### In2SeS (single layer): choosing the biaxial strain in its plane to reach a given minimum direct gap

This section determines the biaxial strain in its plane at which In2SeS (single layer) has a minimum direct gap of 2.10 eV, to within 0.04 eV, using PBEsol calculations in VASP. I could run the calculations only at the following settings: -1.5, 0, +1.5 and +3 %.

A first run at 0 % resulted in 1.85 eV. The value was too low. Since one run alone does not indicate the direction, a second run followed at +3 %, giving 1.34 eV. A straight line through the last two runs reaches the target at about -1.5 %. The nearest available setting is -1.5 %, and it gave 2.11 eV. With this value inside the tolerance, I ended the search, having made three runs.

All of the calculations discussed above are summarised in the following table in order of execution.

```
strain (%)  minimum direct gap (eV)
0                              1.85
3                              1.34
-1.5                           2.11
```